At what biaxial strain in the (111) plane does the volume per atom of ScGa3 (Cu3Au type) reach 16.64 Å³, to within 0.02 Å³? Calculations with r2SCAN in the unnamed code answer the question. The calculations can only be run at a fixed set of settings, however: -2.25, -1.5, -0.75 and 0 %.

The first run, at -2.25 %, gives 16.50 Å³. At this point the value is too low. It is well established that stretching a crystal usually gives it more volume, so -1.5 % is the sensible next step. It gives 16.64 Å³. Close enough to the target of 16.64 Å³, that result ends the search.